**Crystals that contain palladium screened by maximum zone-centre phonon frequency without LO shift**

Task: among 16 crystals that contain palladium, find one with a maximum zone-centre phonon frequency without LO shift of 160.1 cm⁻¹ (tolerance 10.0 cm⁻¹). Method: SevenNet-0, in SevenNet 0.13.0, one candidate per run. Candidates and their known mean atomic mass:

| candidate | structure | mean atomic mass (u) |
|---|---|---|
| InPd | CsCl type | 110.62 |
| NiPdSiGe | Pm | 66.46 |
| Sc2PdPtBi2 | R3m | 134.90 |
| NiPdPb | P4/nmm | 124.10 |
| La2PdSiO6 | P4/mmm | 50.83 |
| Co5Pd | R32 | 66.85 |
| CuAgPdSn | Pm | 99.14 |
| PdPt3SiGe3 | Pm | 117.20 |
| CoPdSi | Pm | 64.48 |
| CoNi2Pd | I4/mmm | 70.68 |
| Co3Pd | P-6m2 | 70.80 |
| BaPd2BiSb | Pmm2 | 136.18 |
| NiPd | Pmmn | 82.56 |
| Co6PdPt | P4/mmm | 81.89 |
| NiPdSn2 | P-3m1 | 100.63 |
| Pd4Si3Ge | P2_1/m | 72.82 |

Earlier results for crystals that contain palladium show that those with a higher mean atomic mass mostly have a lower maximum zone-centre phonon frequency without LO shift. This guides the choice among the candidates.

1. Run 1, NiPdPb: 180.6 cm⁻¹.
2. Above the target, so the choice moves to a higher mean atomic mass. Sc2PdPtBi2 (134.90 u) gives 168.6 cm⁻¹.

The result matches the target 160.1 cm⁻¹, so this is the crystal looked for. The search stops after two runs.